Among 15 crystals that contain manganese, a crystal is sought whose maximum atomic spin moment is 2.567 μB, within 0.090 μB. Each candidate is calculated in turn with revPBE, using GPAW 26.7.0. The structures used were those relaxed previously with PBE, a separate method. The density of states near the Fermi level of every candidate is known from previous calculations and is tabulated as follows.

| candidate | structure | DOS within 0.2 eV of the Fermi level (states/eV per atom) |
|---|---|---|
| Mn2NiAuAs2 | R3m | 0.2 |
| MnMoP2 | P-3m1 | 0.5 |
| MnCoPd2 | Pmmm | 0.8 |
| Mn6GaInC2 | P4/mmm | 0.7 |
| MnCo2Pd | P4mm | 0.7 |
| NbMn2AlS6 | R3 | 0.3 |
| Mn2NiAuBi2 | R3m | 0.2 |
| Mn6GaPbC2 | P4/mmm | 0.8 |
| Ba2TaMnO6 | P4/mmm | 0.1 |
| MnB | Pnma | 0.5 |
| MnCo2RuPb2 | P-3m1 | 0.6 |
| Ti2MnOs | Heusler | 0.7 |
| MnWO4 | Cmmm | 0.3 |
| Li4MnCuO4 | P2/m | 0.5 |
| MnAlGa2 | Heusler | 0.5 |

Previous calculations on crystals that contain manganese show a tendency for the maximum atomic spin moment to be smaller when the density of states near the Fermi level is higher, and this informs the selection.

The first candidate is MnAlGa2, whose maximum atomic spin moment comes out as 3.511 μB.

Since the result is too high, Mn6GaInC2 is chosen next for its higher density of states near the Fermi level of 0.7 states/eV per atom. The result is 2.549 μB.

The crystal therefore meets the requirement, and the search stops after two runs.